# Tuning the volume per atom of Hf2Au (I4/mmm) by strain along [100] under uniaxial stress

This memo reports a search for the strain along [100] under uniaxial stress at which Hf2Au (I4/mmm) has a volume per atom of 19.81 Å³, to within 0.01 Å³. All runs use PBEsol in GPAW. Only the following settings can be checked: -2.25, -1.5, -0.75 and 0 %.

At 0 %, the starting point, the result is 19.91 Å³.

At this stage the value is too high. Given that stretching a crystal usually gives it more volume, -0.75 % is the setting to try. It returns 19.86 Å³.

A straight line through the last two runs reaches the target at about -1.50 %. The nearest available setting is -1.5 %, which gives 19.81 Å³.

This lies within tolerance of the target of 19.81 Å³, and the search ends after three runs.